Picking out a crystal of wanted maximum zone-centre phonon frequency without LO shift from crystals of space group Imm2 that contain sulfur

The goal is a maximum zone-centre phonon frequency without LO shift of 289.0 cm⁻¹, within 5.0 cm⁻¹, among 8 crystals of space group Imm2 that contain sulfur. Each candidate is calculated in turn, using r2SCAN in the unnamed plane-wave code. Known values of the mean nearest-neighbour distance, taken from earlier calculations, are given for all candidates in the table.

```
candidate   mean nearest-neighbour distance (Å)
Ga2Se2S                                  2.3038
Cd2HgS3                                  2.5479
Hg3TeSeS                                 2.6648
Cu2SnS3                                  2.3176
ZnCdHgS3                                 2.4500
CdHg2S3                                  2.5512
Mg2Zn2CdS5                               2.4056
Cu2GeS3                                  2.2471
```

Earlier results for crystals of space group Imm2 that contain sulfur show that those with a larger mean nearest-neighbour distance mostly have a lower maximum zone-centre phonon frequency without LO shift. This guides the choice of candidates. First up is Cu2SnS3: 350.1 cm⁻¹. Too high. Moving to a larger mean nearest-neighbour distance, we try ZnCdHgS3 (2.4500 Å) and get 298.0 cm⁻¹. With the result too high, we turn to Cd2HgS3, which has a larger mean nearest-neighbour distance (2.5479 Å). Result: 287.7 cm⁻¹. Here the search ends, since this is the crystal that was looked for.